The aim was to find the shear strain between [001] and [010] at which the mean nearest-neighbour distance of TaMo3As4 (Cmc2_1) reached 2.546 Å, within 0.001 Å. This was determined by calculations with PBE in CP2K 2026.2. The calculations were restricted to 0, +2.25, +4.5 and +6.75 %, and no other settings were available.

The initial setting was +2.25 %, for which 2.564 Å was obtained. This was higher than the target. A single result did not show in which direction to move, so the calculation was repeated at +6.75 %, which gave 2.546 Å. The value was within the tolerance, so the search concluded after two runs.